In this exercise, we search 14 crystals of space group P4/mmm for one with a c-axis phonon-limited resistivity at 300 K of 35.9 μΩ cm, to within 3.0 μΩ cm. Each candidate is calculated separately with PBEsol in the unnamed plane-wave code. Earlier calculations give the Drude plasma energy of each candidate, listed in the table below.

| candidate | Drude plasma energy (eV) |
|---|---|
| TiGaRu2 | 4.99 |
| TaMo | 6.88 |
| TaWGe4 | 4.06 |
| TiAlMo2 | 4.70 |
| TiRu2Ge | 3.48 |
| NbMo5 | 7.80 |
| TaAl2Rh | 5.26 |
| CoAuSn4 | 5.01 |
| CdPt | 7.18 |
| ZnPt | 7.46 |
| Y3Zn2Au | 3.43 |
| HfTaCN | 7.99 |
| Al3CuRu2 | 5.16 |
| VWSi2Ge2 | 3.29 |

Earlier results tell us something useful here: among crystals of space group P4/mmm, the c-axis phonon-limited resistivity at 300 K is mostly lower when the Drude plasma energy is higher. The choice of candidates follows this trend.

1. The first candidate is TiGaRu2, and its c-axis phonon-limited resistivity at 300 K comes out as 9.9 μΩ cm.
2. We need a higher result, which points to a lower Drude plasma energy. VWSi2Ge2, with 3.29 eV, gives 46.3 μΩ cm.
3. Drawing a straight line through the last two points, we expect the target at a Drude plasma energy of about 3.78 eV. We pick TaWGe4, whose Drude plasma energy of 4.06 eV is nearest, and get 36.2 μΩ cm.

That is close enough to the target of 35.9 μΩ cm, so the search ends with this crystal after three runs.